Solving for biaxial strain in the (0001) plane: the maximum zone-centre phonon frequency without LO shift of Sb2Te2Se (R-3m)

The task: find the biaxial strain in the (0001) plane at which Sb2Te2Se (R-3m) has a maximum zone-centre phonon frequency without LO shift of 181.93 cm⁻¹, to within 0.50 cm⁻¹. We compute with PBE+D3(BJ) in Quantum ESPRESSO 7.5. The set of possible settings consists of -1.6, -0.8, 0, +0.8 and +1.6 % and nothing in between.

The first run, at 0 %, gives 178.99 cm⁻¹. This falls short of the target, and one point cannot tell the direction. A second run at +1.6 % gives 173.40 cm⁻¹.

A linear estimate puts the target at about -0.84 %. The closest available setting is -0.8 %, which yields 181.66 cm⁻¹. We accept this result, since it falls within the tolerance around the target 181.93 cm⁻¹. The search ends after three runs.